Task: which of 9 crystals of space group Cmmm has a formation energy of −2.6881 eV/atom, within 0.1000 eV/atom? We calculate the formation energy with PBEsol in SIESTA, one candidate at a time. For each candidate, the mean nearest-neighbour distance is known from earlier work. Here are the values.

| candidate | mean nearest-neighbour distance (Å) |
|---|---|
| TaNbO5 | 1.906 |
| Y2PF3 | 2.256 |
| W2MoS9 | 2.317 |
| AlW | 2.688 |
| Sc3InN4 | 2.234 |
| TaGa | 2.745 |
| TaMo3 | 2.706 |
| Ni3PtGe4 | 2.576 |
| BaSr2Zr2SnO9 | 2.228 |

Among crystals of space group Cmmm, the formation energy is mostly higher where the mean nearest-neighbour distance is larger. This is known from earlier results. We choose candidates with it in mind.

We start with Ni3PtGe4. Its formation energy comes out as −0.0932 eV/atom.

This is too high. So we pick a crystal with a smaller mean nearest-neighbour distance: TaNbO5, with 1.906 Å. It gives −2.7039 eV/atom.

This is the crystal we were looking for.